### Screening films with (010) faces that contain tellurium for a chosen ionisation energy

Our goal is to find, among 15 films with (010) faces that contain tellurium, a crystal with an ionisation energy of 5.24 eV, to within 0.05 eV. The ionisation energy is calculated with r2SCAN in the unnamed plane-wave code, one candidate at a time. The table below lists the band gap for each candidate, taken from earlier calculations.

\begin{tabular}{lrrr}
\hline
candidate & crystal structure & film & band gap (eV) \\
\hline
ZnCdTe2(010) & Cm & 6.6 Å & 2.005 \\
Mg2Zn4Te3S3(010) & Cm & 18.5 Å & 1.873 \\
Mg2Zn2CdTe5(010) & Imm2 & 4.4 Å & 2.551 \\
GeSnSb2Te5(010) & Cm & 12.4 Å & 0.663 \\
Cd4HgTe4Se(010) & Imm2 & 11.4 Å & 1.134 \\
TlAgTe(010) & Pnma & 9.7 Å & 1.236 \\
SnPb4Te2S3(010) & I4mm & 6.2 Å & 0.814 \\
Ag2SiTe3(010) & Cmc2\_1 & 11.4 Å & 0.974 \\
Ga10Hg5Te4Se6(010) & – & 9 Å, Te at the surface & 0.789 \\
MgCd4Te4S(010) & Cm & 4.6 Å & 2.595 \\
Sc2GeTe3Se(010) & Imm2 & 8.7 Å & 0.444 \\
Sc2Ge2Te4Se(010) & Cm & 5.8 Å & 1.607 \\
Mg2Cd3Te3Se2(010) & Cm & 8.9 Å & 2.326 \\
Ga2In2Te5S(010) & Cm & 8.3 Å & 1.639 \\
Ag2SnTe2Se(010) & Cmc2\_1 & 20.1 Å & 0.440 \\
\hline
\end{tabular}

To choose the next candidate, we lean on earlier results for films with (010) faces that contain tellurium, which show that those with a larger band gap mostly have a higher ionisation energy.

1. We start with Cd4HgTe4Se(010), and its ionisation energy comes out as 5.48 eV.
2. The result exceeds the target, so a smaller band gap is needed. SnPb4Te2S3(010) has 0.814 eV and gives 3.86 eV.
3. Linearly, the last two results point to a band gap near 1.087 eV. The closest candidate still open is Ag2SiTe3(010) at 0.974 eV, which gives 5.22 eV.

That matches the target of 5.24 eV, and we can stop after three runs.